# Screening crystals that contain arsenic for a target density

Target: a density of 5.27 g/cm³, within 0.03 g/cm³, among 12 crystals that contain arsenic. Candidates are calculated sequentially with PBE+D3 in CP2K. For all candidates, the mean atomic mass is available in advance:

| candidate | structure | mean atomic mass (u) |
|---|---|---|
| Ga4SbAs3 | Amm2 | 78.18 |
| AlCuAsBr | R3m | 61.34 |
| CdAs2 | I4_122 | 87.42 |
| AlBSbAs | R3m | 58.62 |
| Ga2BSbAs2 | Cm | 70.31 |
| Ga4SbAs2P | Cm | 72.68 |
| GaInAs2 | Pmc2_1 | 83.60 |
| AlGa2InSb2As2 | Pm | 84.33 |
| In6As4PN | Pmm2 | 86.13 |
| In5AsP4 | R3m | 77.29 |
| AlGa2As3 | I-4m2 | 65.20 |
| CuAsBr4 | C2/m | 76.35 |

Among crystals that contain arsenic, a higher mean atomic mass has mostly gone with a higher density in earlier results. The search uses this to decide which candidate to try.

First, Ga4SbAs3 is calculated, giving 5.19 g/cm³. The last result is short of the target, so the search moves to GaInAs2, which has a higher mean atomic mass (83.60 u). It returns 5.28 g/cm³. The result for GaInAs2, 5.28 g/cm³, lies close enough to 5.27 g/cm³, and the search ends after two runs.